Goal: find which of 12 crystals of space group I2_12_12_1 that contain arsenic comes to a lattice parameter c of 11.6134 Å, within 0.0600 Å. I ran PET-OMAD-S in UPET 0.3.1, one candidate after another.

This table gives the mean atomic mass of each candidate, known before the search.

```
candidate  mean atomic mass (u)
ZnSnAsP                      72
GaInAsP                      73
MgSiSbAs                     62
MgGeSbAs                     73
ZnSiAsP                      50
GaInAsN                      68
ZnGeAsP                      61
AlGaAsP                      51
MgSiAsP                      40
ZnPbAsP                      95
CaSiAsP                      44
AlGaBiAs                     95
```

For crystals of space group I2_12_12_1 that contain arsenic, earlier results point to a pattern: a higher mean atomic mass usually comes with a larger lattice parameter c. That is what I went by here.

1. The first candidate is ZnPbAsP, and its lattice parameter c comes out as 11.8355 Å.
2. That is too high, so next is a crystal with a lower mean atomic mass: GaInAsP, with 73 u. It gives 11.5946 Å.

This crystal is the match, and the search is finished after two runs.